## Reaching a target volume per atom in Cd4Hg2Se5S (P3m1) by varying the strain along [0001] under uniaxial stress

To find the strain along [0001] under uniaxial stress at which Cd4Hg2Se5S (P3m1) has a volume per atom of 27.178 Å³, within 0.010 Å³, a series of Stillinger-Weber calculations was run in LAMMPS 22 Jul 2025. Runs can be performed at -1, -0.5, 0, +0.5 and +1 %, and at no settings in between.

We start at 0 %, where the calculation yields 27.305 Å³. At this point the result is too high. It is known that stretching a crystal usually gives it more volume. This points the search toward -0.5 %, where the value is 27.239 Å³. A linear estimate from the last two results places the target near -0.96 %, so the next run is at -1 %, the closest available setting. It yields 27.172 Å³. That value is close enough to the target of 27.178 Å³, and no further runs are needed.